**Which biaxial strain in the (001) plane gives ZnSe (zinc blende) the desired mean nearest-neighbour distance**

We seek the biaxial strain in the (001) plane that brings the mean nearest-neighbour distance of ZnSe (zinc blende) to 2.49 Å. The tolerance is 0.01 Å. Calculations use Stillinger-Weber in LAMMPS 22 Jul 2025. Calculations are available only at 0, +1.2, +2.4 and +3.6 %.

The search begins at +2.4 %, with a result of 2.47 Å. So far the value is too low. The next setting is +3.6 %, chosen because stretching a crystal usually moves its atoms apart. It gives 2.49 Å. The target is reached within the tolerance. In total, two runs were made.